The question is at which thickness of a film with (110) faces the band gap of ZnO (zinc blende) equals 1.33 eV, to within 0.01 eV. It is answered by PBEsol calculations carried out in VASP. Runs are available only at the following settings: 6.4, 8, 9.7 and 11.3 Å.

First run: setting 8 Å, result 1.21 eV. Result too low. To establish the direction, the next run is at 6.4 Å: 1.33 eV. This is within the tolerance, and the search ends.